To find which of 11 crystals of two elements reaches a density of 4.3 g/cm³ within 0.2 g/cm³, the candidates are calculated one after another with VASP 6.6.1 at the r2SCAN+D4 level.

The following table records the mean atomic mass, already known for every candidate.

```
candidate           mean atomic mass (u)
CdSe (wurtzite)                       96
SiF (R-3m)                            24
SnO (P4/nmm)                          67
AlAs (zinc blende)                    51
SnSe (rock salt)                      99
CaI (WC type)                         83
SiSe (WC type)                        54
AlPt (CsCl type)                     111
PbSe (rock salt)                     143
PtSe2 (CdI2 type)                    118
BaCu (rock salt)                     100
```

The choice of candidates was guided by earlier results for crystals of two elements, in which a higher mean atomic mass is mostly accompanied by a higher density.

The first calculation, for BaCu, returns 4.7 g/cm³. The value lies above the target, which points to a candidate whose mean atomic mass is lower. For CdSe, with 96 u, the result is 5.6 g/cm³. The result for CdSe has moved away from the target, contrary to the rule of thumb, so the mean atomic mass is evidently not all that matters. As the result exceeds the target, the search turns to a crystal with a lower mean atomic mass, namely CaI (83 u), and obtains 4.2 g/cm³. This crystal is therefore the one that was sought, and the search ended there.